Which strain along [001] under uniaxial stress gives SrCaO4 (I422) a mean nearest-neighbour distance of 1.8442 Å, within 0.0005 Å? This is found by calculation, with CHGNet 0.3.0 in the chgnet package. Calculations are limited to -1.5, 0, +1.5 and +3 %.

First run at 0 %: the result is 1.8475 Å.

The value so far is too high. Since stretching a crystal usually moves its atoms apart, the next setting is -1.5 %, on the side this points to. It gives 1.8440 Å.

This is close enough, and the search ends.